Target: a mean nearest-neighbour distance of 2.5787 Å (tolerance 0.0030 Å) for TaWMo (I4mm), adjusted through the thickness of a film with (100) faces. Method: PBEsol, the unnamed code. Calculations are available only at 4.8, 6.4, 7.9 and 9.5 Å.

The search starts at 9.5 Å, with a result of 2.6495 Å. A value that is too high at the very end of the range leaves only the settings on one side to be tried, and the search accordingly moved to 6.4 Å, where the result was 2.6089 Å. The target has not yet been reached in this direction. A run further on, at 4.8 Å, gives 2.5799 Å. This meets the target within the tolerance, so the search terminates.